Finding a crystal with a given longitudinal speed of sound among crystals that contain iron

This study searches among 12 crystals that contain iron for one with a longitudinal speed of sound of 4.110 km/s, to within 0.090 km/s, calculating candidates one by one with PET-OMat-S in UPET. The mean atomic mass is already known for each candidate and is listed in the following table.

| candidate | structure | mean atomic mass (u) |
|---|---|---|
| MnFePt6 | Fm-3m | 160.2 |
| MnFeCo | Cmmm | 56.6 |
| AlFe2Re | Heusler | 81.2 |
| Fe4Co2SiGe | Pmn2_1 | 55.2 |
| FeNiPdRh | Pmmm | 81.0 |
| MnFe2Ni | P4mm | 56.3 |
| LaLuFe4 | F-43m | 89.5 |
| MnFeNiPt5 | Immm | 143.1 |
| Mg2Fe3Co3C2 | P4mm | 41.7 |
| MnFeNi5Pt | Immm | 74.9 |
| Fe2Ni2PdPt3 | Pmm2 | 115.1 |
| Al4FeOs | Pmc2_1 | 59.0 |

Earlier results for crystals that contain iron show that those with a higher mean atomic mass mostly have a lower longitudinal speed of sound. This trend guides the choice of the next candidate.

The search starts with AlFe2Re. Its calculated longitudinal speed of sound is 5.384 km/s.

As the result exceeds the target, we turn to a crystal with a higher mean atomic mass, namely MnFeNiPt5 (143.1 u), which yields 4.203 km/s.

Joining the last two results with a straight line points to a mean atomic mass of about 148.0 u. Among those still untried, MnFePt6 (160.2 u) is nearest, and its result is 4.157 km/s.

The result falls within the tolerance, so this crystal is the one sought, found after three runs.